Among 11 crystals of space group P-6m2 that contain silicon, we look for a bulk modulus of 97 GPa within 8 GPa, running r2SCAN calculations in the unnamed plane-wave code for one candidate at a time.

The table shows the volume per atom of every candidate, taken from earlier calculations.

\begin{tabular}{lr}
\hline
candidate & volume per atom (Å³) \\
\hline
Mo2SiC & 12.5 \\
NbMoSiC & 13.3 \\
Mo2SiP & 14.6 \\
Nb2SiC & 13.9 \\
SrMgSi & 28.0 \\
W2SiC & 12.5 \\
W2SiGe & 15.3 \\
W2SiB & 13.0 \\
ScCdSi & 18.8 \\
ScZnSi & 16.4 \\
Y2Sc2Si3 & 25.4 \\
\hline
\end{tabular}

The search relies on earlier results for crystals of space group P-6m2 that contain silicon, in which a larger volume per atom mostly comes with a lower bulk modulus.

Our first calculation, for Nb2SiC, yields a bulk modulus of 210 GPa. To bring the value down, we take ScCdSi, a crystal with a larger volume per atom of 18.8 Å³. The result is 81 GPa. By linear estimate from the last two results, the target lies near a volume per atom of 18.2 Å³. The closest remaining candidate, ScZnSi at 16.4 Å³, gives 97 GPa. This crystal is the one the search looks for, so it ends here.